### Setting the biaxial strain in the (001) plane for a given density of states near the Fermi level of Ir (fcc)

The question is at which biaxial strain in the (001) plane the density of states near the Fermi level of Ir (fcc) reaches 0.942 states/eV per atom, within 0.006 states/eV per atom. It is answered by optB86b-vdW calculations in VASP. No settings other than -3, -1.5, 0, +1.5 and +3 % are accessible for the runs.

The first run is made at -1.5 %, and 0.914 states/eV per atom is obtained. Too low a value is found, but one run does not show the direction. A second run at -3 % gives 0.906 states/eV per atom. The last two runs are joined by a straight line, which meets the target at about +3.7 %. The nearest setting, +3 %, gives 1.022 states/eV per atom. With the target between the values at -1.5 % and +3 %, +1.5 % is chosen. This yields 0.974 states/eV per atom. Linear estimation from the last two runs points to about +0.5 %, so 0 % is used as the nearest setting. This yields 0.938 states/eV per atom. This result is accepted, as it falls within the tolerance of the target. The search required five runs.